Search over biaxial strain in the (0001) plane for a set minimum direct gap in LiAlSn2O6 (R3)

The aim is to find the biaxial strain in the (0001) plane at which the minimum direct gap of LiAlSn2O6 (R3) reaches 2.877 eV, to within 0.020 eV. Calculations with PBE in GPAW 26.7.0 are used for this. Structures come from an earlier relaxation with PBEsol. Runs can be performed only at -1.2, 0, +1.2 and +2.4 %.

The first run, at 0 %, gives 2.758 eV. The result falls short of the target. To find the direction, a second run is made at −1.2 %, which gives 2.881 eV. That meets the target of 2.877 eV within the tolerance, and the search stops after two runs.